**Reaching a target density in KNbO3 (R3m) through the biaxial strain in the (11-20) plane**

The question is at which biaxial strain in the (11-20) plane the density of KNbO3 (R3m) reaches 4.920 g/cm³, within 0.010 g/cm³. I answered it with PET-OMAD-S calculations in UPET. Runs are restricted to the following settings: -4.5, -3, -1.5 and 0 %.

At -1.5 %, the first calculation gives 4.735 g/cm³. So far the value is too low. The next setting follows from the fact that stretching a crystal usually lowers its density, which points to -4.5 %. Its result is 4.922 g/cm³. This is within tolerance: 4.922 g/cm³ at -4.5 %, against a target of 4.920 g/cm³, reached in two runs.